**Screening crystals that contain copper by density of states near the Fermi level**

Which of 14 crystals that contain copper has a density of states near the Fermi level of 0.219 states/eV per atom, within 0.020 states/eV per atom? We calculated the density of states near the Fermi level one candidate at a time with rev-vdW-DF2 in Quantum ESPRESSO 7.5.

Earlier calculations give the volume per atom of each candidate, listed below.

```
candidate          volume per atom (Å³)
Al2CuSnS5 (P3m1)                   18.5
CuBr2 (C2/m)                       24.7
ZnCu2SnO4 (P4mm)                   13.9
Cu2SnPbSe5 (P3m1)                  22.4
InCuSi (I4mm)                      17.3
Al2CuPbS5 (P3m1)                   18.8
Cu2GeSnO4 (Cm)                     15.4
Cu2Au (CdI2 type)                  14.0
Al2CuGeSe5 (P3m1)                  20.5
InCuSn (I4mm)                      20.9
CuSnS2 (P4mm)                      20.2
CuPbTeS (R3m)                      24.9
Al2CuGeS5 (P3m1)                   17.6
TiCuPbO4 (I4mm)                    12.4
```

For crystals that contain copper, earlier results show a higher density of states near the Fermi level mostly where the volume per atom is larger, so this trend guides the search. Starting with CuBr2, we obtain 0.665 states/eV per atom. The result exceeds the target, so the next choice was ZnCu2SnO4, with its smaller volume per atom of 13.9 Å³. It gives 0.288 states/eV per atom. The value is above the target, and the next candidate therefore has a smaller volume per atom. For TiCuPbO4, with 12.4 Å³, the result is 0.137 states/eV per atom. Taken together, the results so far and the rule guiding the search place the wanted crystal at a volume per atom between 12.4 Å³ and 13.9 Å³, but none of the remaining untried candidates falls in that range. The closest result was that of ZnCu2SnO4, at 0.288 states/eV per atom, so the search ends here after three runs without a match.